## Tuning the minimum direct gap of PbTe (rock salt) through the pressure

For PbTe (rock salt), the pressure is varied until the minimum direct gap reaches 0.802 eV within 0.004 eV, with each run calculated by PBE in FLEUR. The crystal structures had been relaxed with r2SCAN before these calculations. At settings other than 0, 0.5, 1 and 2 GPa, no runs could be done.

A first run at 0.5 GPa results in 0.780 eV. This lies below the target. To find out which way to go, a second run is made at 2 GPa, and it gives 0.714 eV. A linear estimate from the last two runs puts the target at about 0.00 GPa, so the next run is at 0 GPa, the nearest setting available. It gives 0.802 eV. This meets the target within the tolerance, which ended the search.